I wanted the biaxial strain in the (11-20) plane at which MgTe (wurtzite) has a band gap of 2.37 eV, to within 0.01 eV. To find it, I ran PBE in VASP. I have 0, +0.8, +1.6 and +2.4 % to choose from when setting up runs, and nothing in between.

Starting at +1.6 %, I get 2.19 eV. Too low so far. With only one point the direction is unclear, so the second run is at +0.8 %, giving 2.28 eV.

A straight line through the last two runs reaches the target at about 0.00 %. The nearest setting available is 0 %, which gives 2.37 eV. That is within the tolerance, so the search ends here.